Finding the strain along [001] under uniaxial stress at which Ga5InAs3P3 (Pm) reaches a target volume per atom

This search varies the strain along [001] under uniaxial stress for Ga5InAs3P3 (Pm) until its volume per atom comes within 0.02 Å³ of 22.21 Å³. Each run uses PBEsol in VASP 6.6.1. Runs are possible only at 0, +1, +2 and +3 %.

The first run, at +1 %, gives 22.26 Å³.

Because stretching a crystal usually gives it more volume, a value that is too high calls for a step toward 0 %. That run yields 22.15 Å³. 0 % and +1 % sit next to each other in the list of settings. Their results enclose 22.21 Å³, but each misses it by more than the tolerance. The search stops here with +1 % as the closest, at 22.26 Å³. A straight line between the two points crosses the target near +0.5 %.